A search is made among 10 crystals of space group P4/m for a density of states near the Fermi level of 0.61 states/eV per atom, within 0.02 states/eV per atom. One candidate at a time is calculated, with PBE in CP2K.

Listed below is the mean atomic mass of each candidate, known beforehand.

| candidate | mean atomic mass (u) |
|---|---|
| CrReSe6 | 89.00 |
| CrReS6 | 53.82 |
| LaYB4C4 | 31.91 |
| LaScB4C4 | 27.51 |
| Y4InPd4Bi | 110.51 |
| ReMoS6 | 59.32 |
| Al5CoRh4 | 60.55 |
| Y4Pd4SiBi | 101.84 |
| Y4AlPd4Bi | 101.73 |
| CrReTe6 | 125.48 |

The choice was guided by earlier results for crystals of space group P4/m: where the mean atomic mass is higher, the density of states near the Fermi level is mostly higher as well.

1. A first calculation, for Y4AlPd4Bi, gives 0.57 states/eV per atom.
2. Too low. Next comes Y4InPd4Bi, whose mean atomic mass is higher (110.51 u). Result: 0.65 states/eV per atom.
3. A linear estimate from the last two results places the target near a mean atomic mass of 106.12 u. The closest remaining candidate, Y4Pd4SiBi at 101.84 u, gives 0.60 states/eV per atom.

This crystal matches the target, so the search is stopped. Total: three runs.